Question for this entry: at which biaxial strain in the (0001) plane does the density of CsAg3O2 (P-3m1) come to 4.923 g/cm³ (within 0.008 g/cm³)? I answer it with PBE runs in Quantum ESPRESSO. The settings open to me are -1.6, -0.8, 0, +0.8 and +1.6 %, and nothing else.

Run 1 at 0 %: 4.879 g/cm³. Result is too low. From physics, stretching a crystal usually lowers its density. Next I ran -1.6 %, and it gave 4.965 g/cm³.

The linear estimate from the last two runs is about -0.82 %. I used -0.8 %, the closest setting, and got 4.923 g/cm³. Good enough: the result is within tolerance, and I made three runs in total.